Crystals that contain scandium: a search by elastic constant C11

Here we have 14 crystals that contain scandium, and we look for one with an elastic constant C11 of 249.6 GPa, within 10.0 GPa. The elastic constant C11 is calculated for one candidate at a time with PET-MAD-S 1.6 in UPET. The table below lists the formation energy for each candidate, taken from earlier calculations.

| candidate | structure | formation energy (eV/atom) |
|---|---|---|
| ScIrSb | P-62m | -0.823 |
| ScTaP2 | P-3m1 | -1.176 |
| ScZn2CuS4 | I-42m | -1.179 |
| YSc2AlN4 | R3m | -1.865 |
| Sc2BN3 | I4/mmm | -0.978 |
| Sc2AlGaN4 | R3m | -1.489 |
| Sc6GaBiC2 | P4/mmm | -0.851 |
| NaSc2AgSe4 | P4/mmm | -1.406 |
| Sc5PN4 | I4/m | -1.926 |
| Sc3Al2InN6 | P3m1 | -1.449 |
| LiY6Sc | P-6m2 | 0.096 |
| LiSc2Ga2 | P4/mbm | -0.518 |
| Y3ScGa4In4N12 | P3m1 | -0.667 |
| Sc3SnC | Pm-3m | -0.924 |

We can use a trend seen in earlier results for crystals that contain scandium. Those with a higher formation energy mostly have a lower elastic constant C11, which tells us where to look. We begin with Sc2AlGaN4, and the result is 458.0 GPa. That is too high, so next we try a crystal with a higher formation energy: LiSc2Ga2, whose formation energy is -0.518 eV/atom. It gives 44.3 GPa. Following a straight line through the two latest results, we want a formation energy near -1.000 eV/atom. Sc2BN3, with -0.978 eV/atom, is the closest one left. It gives 224.5 GPa. That is too low, so next we try a crystal with a lower formation energy: ScTaP2, whose formation energy is -1.176 eV/atom. It gives 207.7 GPa. The result for ScTaP2 moved away from the target, against the rule of thumb. So the formation energy does not decide everything here, and we carry on with the search. We are below the target, which points to a lower formation energy. The next candidate is NaSc2AgSe4, with a formation energy of -1.406 eV/atom, and it gives 131.5 GPa. This time the rule of thumb did not work: the result for NaSc2AgSe4 moved away from the target. Other things besides the formation energy matter, and the search goes on. We are below the target, which points to a lower formation energy. The next candidate is Sc3Al2InN6, with a formation energy of -1.449 eV/atom, and it gives 248.8 GPa. So this is the crystal we were looking for, and the search stops here after six runs.